Which biaxial strain in the (001) plane gives Li2AlGaO4 (C2/m) a minimum direct gap of 4.605 eV, within 0.020 eV? Calculations with PBE in FLEUR MaX-R8.1 settle this. Only 0, +1, +2 and +3 % are available as settings for the runs.

Starting at 0 %, we obtain 4.831 eV. We begin at the edge of the range and get a value that is too high. This leaves one direction open, so we continue with +1 % and obtain 4.729 eV. From the last two runs, a linear estimate gives about +2.2 %. The nearest setting we can use is +2 %, and it gives 4.599 eV. The result falls within the tolerance, and we stop after three runs.